MACE-MPA-0 calculations in MACE are used to find, among 16 crystals that contain lead, one with a mean nearest-neighbour distance of 2.806 Å. A result within 0.050 Å counts as a match. Candidates are calculated one by one.

Each candidate is listed below with its mean atomic mass, which is already known.

```json
[
  {"candidate": "ZnPbS2", "structure": "R-3m", "mean atomic mass (u)": 84},
  {"candidate": "SiSn3Pb2", "structure": "P3m1", "mean atomic mass (u)": 133},
  {"candidate": "Ca2Hf3PbO9", "structure": "P4/mmm", "mean atomic mass (u)": 64},
  {"candidate": "CaHfSnPbO6", "structure": "F-43m", "mean atomic mass (u)": 64},
  {"candidate": "SrSnPb", "structure": "P6_3/mmc", "mean atomic mass (u)": 138},
  {"candidate": "La3Pb", "structure": "Cu3Au type", "mean atomic mass (u)": 156},
  {"candidate": "SiGe2Pb", "structure": "R3m", "mean atomic mass (u)": 95},
  {"candidate": "LaTaPb2O6", "structure": "I4/m", "mean atomic mass (u)": 83},
  {"candidate": "TaPbO3", "structure": "cubic perovskite", "mean atomic mass (u)": 87},
  {"candidate": "ZrSn2Pb3O9", "structure": "Cmm2", "mean atomic mass (u)": 73},
  {"candidate": "SiGePb2C4", "structure": "P3m1", "mean atomic mass (u)": 70},
  {"candidate": "Pb2BiPO6", "structure": "P4/mmm", "mean atomic mass (u)": 75},
  {"candidate": "GePb3TeSe3", "structure": "Cm", "mean atomic mass (u)": 132},
  {"candidate": "PbBrF", "structure": "P4/nmm", "mean atomic mass (u)": 102},
  {"candidate": "MgPbO3", "structure": "R3c", "mean atomic mass (u)": 56},
  {"candidate": "Sn2Pb4P2O13", "structure": "Imm2", "mean atomic mass (u)": 64}
]
```

The choice is guided by earlier results for crystals that contain lead. In these, a higher mean atomic mass mostly comes with a larger mean nearest-neighbour distance. Starting with CaHfSnPbO6 gives 2.223 Å. This is too low. A crystal with a higher mean atomic mass is next: PbBrF, with 102 u. It gives 2.790 Å. That is close enough to 2.806 Å. This crystal is the one looked for.